Which of 9 niobium-doped crystals that contain sulfur has a change in volume per atom of −1.7 %, within 0.1 %? Calculations with SevenNet-l3i5+D3(BJ) in SevenNet 0.13.0 are run for one candidate at a time.

The starting point is the distance to the site's neighbours of each candidate, taken from earlier calculations. The table lists them.

| candidate | crystal structure | defect | mean distance to neighbours (Å) |
|---|---|---|---|
| HfSnSeS3 | P3m1 | Nb-doped, cell of 24 atoms | 2.566 |
| Hf2Se3S | P3m1 | Nb-doped, cell of 24 atoms | 2.577 |
| ZnS | P6_3mc | Nb-doped, cell of 32 atoms | 2.410 |
| Hf2TeSeS2 | Pm | Nb-doped, cell of 24 atoms | 2.648 |
| PtSnS4 | P2/m | Nb-doped, cell of 24 atoms | 2.473 |
| WMoSe2S2 | P3m1 | Nb-doped, cell of 24 atoms | 2.508 |
| WMo3S8 | Imm2 | Nb-doped, cell of 24 atoms | 2.443 |
| TiS2 | I4_1/amd | Nb-doped, cell of 24 atoms | 2.457 |
| Sn2Se3S | P3m1 | Nb-doped, cell of 24 atoms | 2.622 |

Earlier work on niobium-doped crystals that contain sulfur links the distance to the site's neighbours to the change in volume per atom inversely. Where the distance to the site's neighbours is larger, the change in volume per atom mostly falls. This guides the selection.

The calculation begins with Nb-doped WMoSe2S2 and yields 0.6 %. This result is too high. A crystal with a larger distance to the site's neighbours is taken next. This is Nb-doped Hf2TeSeS2, with a distance to the site's neighbours of 2.648 Å, and it gives −2.0 %. A linear estimate based on the two most recent results suggests a distance to the site's neighbours of about 2.632 Å. The nearest remaining crystal is Nb-doped Sn2Se3S, whose distance to the site's neighbours is 2.622 Å. It gives −1.7 %. This crystal is therefore the one sought, and the search ends.